### Required share of V replaced by Nb for a target longitudinal speed of sound in V3Ni (Pm-3n)

Task: find the share of V replaced by Nb at which the longitudinal speed of sound of V3Ni (Pm-3n) reaches 6.132 km/s, within 0.050 km/s. Calculations use r2SCAN in the unnamed plane-wave code. The calculations cover 0, 16.7, 66.7, 83.3 and 100 %. No other settings are available.

We begin at 0 % and get 7.092 km/s.

The first run used a setting at the end of the range. Its result was too high. Only settings on one side remain. The next run uses 66.7 %. It gives 6.156 km/s.

The result is close enough to 6.132 km/s. The search ends here, after two runs.